The question here is which of 10 crystals that contain vanadium has a net spin moment per atom of 0.17 μB, within 0.01 μB, where the net spin moment per atom is calculated with PBEsol+SOC in VASP one candidate at a time. Before these calculations, all structures were relaxed with r2SCAN.

From previous calculations we already know the density of states near the Fermi level of each candidate. These values are listed here.

| candidate | structure | DOS within 0.2 eV of the Fermi level (states/eV per atom) |
|---|---|---|
| VCdO3 | I4/mcm | 0.436 |
| TiVO4 | I-4m2 | 0.531 |
| VO2 | P4_2/mnm | 0.516 |
| V3Cu | Pm-3n | 1.635 |
| VCu8 | I4/mmm | 0.705 |
| VPb2O4 | I4/mmm | 0.311 |
| Sr2VO4 | I4/mmm | 0.323 |
| VAu3 | Cu3Au type | 0.923 |
| V2O3 | R-3c | 0.688 |
| HfNbV2N4 | P4/mmm | 0.737 |

Among crystals that contain vanadium, a higher density of states near the Fermi level has mostly gone together with a larger net spin moment per atom in earlier results. We use this to choose the next candidate. A first calculation for V2O3 gives a net spin moment per atom of 0.48 μB. That is too high, so a crystal with a lower density of states near the Fermi level is next: VPb2O4, whose density of states near the Fermi level is 0.311 states/eV per atom. It gives 0.14 μB. Drawing a straight line through the two latest results suggests a density of states near the Fermi level of roughly 0.344 states/eV per atom. The closest remaining crystal is Sr2VO4, at 0.323 states/eV per atom, which yields 0.12 μB. For Sr2VO4 the result went away from the target despite its density of states near the Fermi level, a reminder that the rule of thumb is only rough. The search continues. Because the result is too low, we choose VCdO3 next, whose density of states near the Fermi level of 0.436 states/eV per atom is higher. Its value is 0.04 μB. With VCdO3 the value moved the wrong way, so factors other than the density of states near the Fermi level must play a part. The search goes on. Because the result is too low, we choose TiVO4 next, whose density of states near the Fermi level of 0.531 states/eV per atom is higher. Its value is 0.16 μB. This is the crystal we were looking for, so the search ends here, after five runs.